Calculations with PW91 in SIESTA were performed for one candidate at a time, to identify which of 12 crystals that contain magnesium has a volume per atom of 15.947 Å³ within 0.700 Å³.

The mean atomic mass of each candidate, known beforehand, is listed below.

| candidate | structure | mean atomic mass (u) |
|---|---|---|
| Lu2MgAl | Heusler | 100.31 |
| MgZn2CdO4 | Cm | 41.43 |
| MgCdTe2 | P3m1 | 97.98 |
| MgSiN2 | P-6m2 | 20.10 |
| MgSiO3 | R-3 | 20.08 |
| MgZn2 | cubic Laves | 51.69 |
| Mg3CdTe3Se | P4/mmm | 80.89 |
| MgZrAl2O6 | P4/mmm | 26.55 |
| MgHfHg6 | P-6m2 | 175.79 |
| Mg6ZnSe7 | R-3m | 54.57 |
| MgZnO2 | P-4m2 | 30.42 |
| MgCdAuSn | F-43m | 113.10 |

Earlier results for crystals that contain magnesium show that those with a higher mean atomic mass mostly have a larger volume per atom. This trend guided the choice of candidates.

The calculation for MgZnO2, taken first, yields 12.324 Å³. Since the value falls short of the target, Mg6ZnSe7 was taken next because of its higher mean atomic mass of 54.57 u. The result is 20.938 Å³. Connecting the last two results by a straight line gives a mean atomic mass of about 40.58 u for the target. The next candidate, MgZn2CdO4 (41.43 u), gives 13.393 Å³. From a straight line through the previous two results, the target corresponds to a mean atomic mass of about 45.88 u. MgZn2, at 51.69 u, is nearest among those left. Its result is 16.135 Å³. With this result within the tolerance, the search is complete. It required four runs.